This search aims to find which of 13 crystals that contain carbon reaches an effective electron mass of 0.83 mₑ, to within 0.02 mₑ. The calculations use r2SCAN in GPAW 26.7.0, one crystal after another. Before these calculations, the crystal structures had been relaxed with a different method, PBEsol.

Earlier calculations already provide the minimum direct gap of each candidate, listed in the table below.

<table>
<tr><th>candidate</th><th>minimum direct gap (eV)</th></tr>
<tr><td>CuTeCN (R3m)</td><td>1.77</td></tr>
<tr><td>CaCdC2O6 (R-3)</td><td>5.08</td></tr>
<tr><td>CdCS3 (R-3c)</td><td>1.67</td></tr>
<tr><td>SiSnC2 (R3m)</td><td>2.53</td></tr>
<tr><td>CaMgC2O6 (R-3)</td><td>6.17</td></tr>
<tr><td>TaGaC2 (P6_3mc)</td><td>1.43</td></tr>
<tr><td>CuCNO (R3m)</td><td>2.42</td></tr>
<tr><td>CuSeCN (R3m)</td><td>2.44</td></tr>
<tr><td>ZrSnC2 (P-4m2)</td><td>1.05</td></tr>
<tr><td>Si3CO8 (C2)</td><td>6.70</td></tr>
<tr><td>Na2Zn2SeC (P4mm)</td><td>1.01</td></tr>
<tr><td>NbGaC2 (P6_3mc)</td><td>1.23</td></tr>
<tr><td>NaLuC4 (Cm)</td><td>3.29</td></tr>
</table>

Among crystals that contain carbon, the minimum direct gap and the effective electron mass tend to rise together in earlier results, so a larger minimum direct gap points to a larger effective electron mass. This helps decide where to look.

1. The calculation begins with CuSeCN and returns 0.58 mₑ.
2. Being too low, the result points towards a larger minimum direct gap, so NaLuC4 is tried next. Its minimum direct gap is 3.29 eV, and it yields 0.82 mₑ.

NaLuC4 meets the target with 0.82 mₑ, after two runs.